Which of 9 crystals that contain tin has a maximum atomic spin moment of 1.259 μB, within 0.040 μB? The maximum atomic spin moment is calculated for one candidate at a time, with PBE+D3(BJ) in VASP 6.6.1.

Earlier calculations give the mean nearest-neighbour distance of each candidate. The table lists them.

```
candidate,structure,mean nearest-neighbour distance (Å)
V2Sn2SeS7,P3m1,2.479
VSn3Se4S4,P-3m1,2.590
NbVSn2Te8,P2/m,2.845
VSnS4,P-6m2,2.484
ReMo2SnS8,P-6m2,2.445
VSnTe4,P3m1,2.833
Ti2VSnSe8,P-3m1,2.576
VSn3Se2S6,P2/m,2.522
Hf2VSnSe8,P-3m1,2.639
```

A rule from earlier results applies to crystals that contain tin. Those with a larger mean nearest-neighbour distance mostly have a larger maximum atomic spin moment. So the mean nearest-neighbour distance guides the choice. Candidate one is VSn3Se2S6. Its calculated maximum atomic spin moment is 0.847 μB. This falls short. A larger mean nearest-neighbour distance should help, so Hf2VSnSe8 is tried. Its mean nearest-neighbour distance is 2.639 Å, its result 1.354 μB. Linear estimate: mean nearest-neighbour distance near 2.617 Å. Of the remaining crystals, VSn3Se4S4 is closest (2.590 Å). The calculation gives 1.328 μB. That is too high. So a crystal with a smaller mean nearest-neighbour distance comes next: Ti2VSnSe8, whose mean nearest-neighbour distance is 2.576 Å. It gives 1.231 μB. The result matches 1.259 μB within the tolerance. The search among the crystals stops here.